Here the question is which crystal among 14 films with (001) faces that contain cobalt reaches a net spin moment per atom of 1.71 μB, within 0.07 μB. We calculate the net spin moment per atom candidate by candidate with PBE in GPAW.

Before starting, we gather the mean nearest-neighbour distance of each candidate from earlier calculations in the following table.

```
candidate        crystal structure                     film  mean nearest-neighbour distance (Å)
Co4Ir(001)                    C2/m                    5.4 Å                               2.4634
Co5Ni2(001)                      –  12 Å, Ni at the surface                               2.4597
CoCu2(001)                  I4/mmm                   22.5 Å                               2.4971
Co(001)                        fcc                    8.8 Å                               2.4583
Fe2CoNi(001)                  Cmcm                    6.2 Å                               2.4217
Fe3Co2(001)                      –   7 Å, Co at the surface                               2.4173
Co2Pd3(001)                      –  10 Å, Co at the surface                               2.5950
Fe2Co5(001)                      –  12 Å, Fe at the surface                               2.4806
Co2Ir(001)                    C2/c                   10.4 Å                               2.5248
Co5Cu2(001)                      –  12 Å, Cu at the surface                               2.4829
CoGe(001)                    P2_13                    9.3 Å                               2.3661
MnFe2CoNi2(001)               P2/m                    6.1 Å                               2.4417
Fe5Co2(001)                      –  10 Å, Co at the surface                               2.4187
FeCo4(001)                    Immm                   12.6 Å                               2.4326
```

We can guide the search with a trend seen in earlier results for films with (001) faces that contain cobalt: where the mean nearest-neighbour distance is larger, the net spin moment per atom is mostly smaller.

1. We start with Fe2CoNi(001), whose net spin moment per atom comes out as 2.05 μB.
2. Too high. A crystal with a larger mean nearest-neighbour distance should bring us closer, so we try Co(001) with 2.4583 Å, which gives 1.74 μB.

The search among the crystals is complete, since this one meets the target of 1.71 μB.